The formation energy of crystals that contain titanium: a search for a target value

The task is to find, among 10 crystals that contain titanium, one whose formation energy equals -0.815 eV/atom within 0.050 eV/atom. Calculations with PET-MAD-S 1.6 in UPET are done one candidate at a time.

For each candidate, the volume per atom has already been calculated. We collect these values here.

| candidate | structure | volume per atom (Å³) |
|---|---|---|
| HfTiSi4 | F222 | 15.06 |
| Ti2Nb2CN3 | I4/mmm | 10.37 |
| TiTaNbN3 | Imm2 | 10.30 |
| Hf3Ti3Si4 | Amm2 | 16.60 |
| HfTiSi3Ge | C2 | 15.46 |
| Ti2Mo3 | C2/m | 15.96 |
| TiTaAlC | R3m | 14.04 |
| ZrTi2C3 | P-3m1 | 11.21 |
| TiSi | Pnma | 14.82 |
| ZrTi | Pmmn | 20.69 |

Earlier results suggest a rule that holds for crystals that contain titanium. Where the volume per atom is larger, the formation energy is mostly higher as well. We follow this rule in choosing candidates.

1. First, HfTiSi3Ge is calculated. Its formation energy is -0.446 eV/atom.
2. The value is too high. A smaller volume per atom is called for, so TiSi comes next (14.82 Å³). The result is -0.802 eV/atom.

The search is complete after two runs. This is the crystal sought.